**Search among crystals of two elements for a target Drude plasma energy**

Aim: among 13 crystals of two elements, find one with a Drude plasma energy of 6.81 eV (tolerance 0.20 eV). Each candidate is calculated in turn with PBE, using VASP.

Previously calculated Fermi velocity per candidate:

| candidate | mean Fermi velocity (×10⁵ m/s) |
|---|---|
| In3Ag (P4/mmm) | 9.742 |
| TaNb (CsCl type) | 5.262 |
| Pt2Si (I4/mmm) | 10.397 |
| Al3Ni (Imm2) | 7.000 |
| In2Ag (R-3m) | 10.841 |
| FeNi3 (P-6m2) | 2.497 |
| SrSi2 (CdI2 type) | 6.129 |
| TiMo (P4/mmm) | 3.951 |
| TiAl (I4_1/amd) | 3.044 |
| NiSi2 (fluorite) | 6.932 |
| AlRu (CsCl type) | 5.452 |
| CuIr (WC type) | 2.968 |
| ScSe (rock salt) | 6.267 |

Guide for the search: among crystals of two elements, the Fermi velocity and the Drude plasma energy have mostly risen together in earlier results, a higher Fermi velocity going with a higher Drude plasma energy.

First candidate: FeNi3, Drude plasma energy 5.59 eV. That is below the target. Moved to a higher Fermi velocity with TaNb, at 5.262 ×10⁵ m/s. Result: 8.86 eV. The last two results, joined by a straight line, meet the target at a Fermi velocity of about 3.529 ×10⁵ m/s. Of the remaining crystals, TiMo (3.951 ×10⁵ m/s) is closest. It gives 6.87 eV. This crystal meets the target of 6.81 eV. Search ended after three runs.